## Screening crystals that contain scandium for a target Young's modulus

The task is to find which of 12 crystals that contain scandium has a Young's modulus of 173.3 GPa, within 10.0 GPa. We shall calculate the Young's modulus with LDA in SIESTA 5.4.2, taking one candidate after another.

Before we begin, it helps to look at the mean nearest-neighbour distance of each candidate, known from earlier calculations.

```json
[
  {"candidate": "YSc2InN4 (I-4m2)", "mean nearest-neighbour distance (Å)": 2.222},
  {"candidate": "ScBN2 (P4/mmm)", "mean nearest-neighbour distance (Å)": 2.071},
  {"candidate": "Sc2Te2Se (R3m)", "mean nearest-neighbour distance (Å)": 2.747},
  {"candidate": "Sc3InN4 (Pm-3m)", "mean nearest-neighbour distance (Å)": 2.246},
  {"candidate": "ScSi3 (Cu3Au type)", "mean nearest-neighbour distance (Å)": 2.756},
  {"candidate": "ScSn3As4 (Pm-3m)", "mean nearest-neighbour distance (Å)": 2.825},
  {"candidate": "BaSrScTaO6 (F-43m)", "mean nearest-neighbour distance (Å)": 2.154},
  {"candidate": "ScGe4Sn3 (Pm-3m)", "mean nearest-neighbour distance (Å)": 2.826},
  {"candidate": "ScRh (CsCl type)", "mean nearest-neighbour distance (Å)": 2.735},
  {"candidate": "ScTaPb2O6 (P4/mmm)", "mean nearest-neighbour distance (Å)": 2.122},
  {"candidate": "Sc2AlN3 (P-3m1)", "mean nearest-neighbour distance (Å)": 2.138},
  {"candidate": "Sc3Hf (P-6m2)", "mean nearest-neighbour distance (Å)": 3.073}
]
```

In earlier results for crystals that contain scandium, the mean nearest-neighbour distance and the Young's modulus mostly move in opposite directions, with a larger mean nearest-neighbour distance going with a lower Young's modulus. This tells us which candidate to pick.

The first candidate is BaSrScTaO6. Its Young's modulus comes out as 278.5 GPa.

That is too high, so we pick a crystal with a larger mean nearest-neighbour distance: Sc3InN4, whose mean nearest-neighbour distance is 2.246 Å. It gives 364.6 GPa.

The result for Sc3InN4 has moved away from the target, against the rule of thumb, so mean nearest-neighbour distance is not all that counts. We carry on with the search. Since the value is too high, we look for a larger mean nearest-neighbour distance. ScSi3 has 2.756 Å, and its result is 133.9 GPa.

A linear estimate from the last two results suggests a mean nearest-neighbour distance of about 2.669 Å. Among those left, ScRh is nearest at 2.735 Å. Its result is 172.9 GPa.

This lies within the tolerance, so we have found our crystal after four runs.